The task is to find the thickness of a film with (110) faces that brings the electron affinity of BeSiAs2 (I-42d) to 4.37 eV within 0.02 eV. To this end, calculations were performed with WC in GPAW. Before the present calculations, r2SCAN had been used to relax the crystal structures. Calculations can be carried out only at the following settings: 3.8, 7.5, 11.3 and 15.1 Å.

The initial run was made at 11.3 Å and produced 4.76 eV. This value is too high, and a single run does not show in which direction to proceed. A second run was therefore made at 15.1 Å, giving 4.77 eV. The last step went in the wrong direction, so the next run was made on the other side, at 7.5 Å. It gave 4.74 eV. The last step went in the right direction but not far enough, so the next run was made further on, at 3.8 Å. It gave 4.36 eV. This value agrees with the target of 4.37 eV within the tolerance, and the search ends here.

The table below gives the complete record of runs, arranged in the order in which they were made.

<table>
<tr><th>thickness (Å)</th><th>electron affinity (eV)</th></tr>
<tr><td>11.3</td><td>4.76</td></tr>
<tr><td>15.1</td><td>4.77</td></tr>
<tr><td>7.5</td><td>4.74</td></tr>
<tr><td>3.8</td><td>4.36</td></tr>
</table>